For Cd2TeSe (P3m1), a mean nearest-neighbour distance of 2.6757 Å is wanted, with a tolerance of 0.0005 Å. The strain along [1-100] under uniaxial stress is changed from run to run, and the mean nearest-neighbour distance is calculated each time with PBEsol in Quantum ESPRESSO. The choice of settings is limited, since a run can be set up only at -3, -2, -1 and 0 %.

At 0 %, the first run gives 2.6830 Å.

So far the result is too high. It is known that stretching a crystal usually moves its atoms apart. Accordingly, -2 % is tried next, and 2.6756 Å is obtained.

The target is therefore met within the tolerance, and the search ends here after two runs.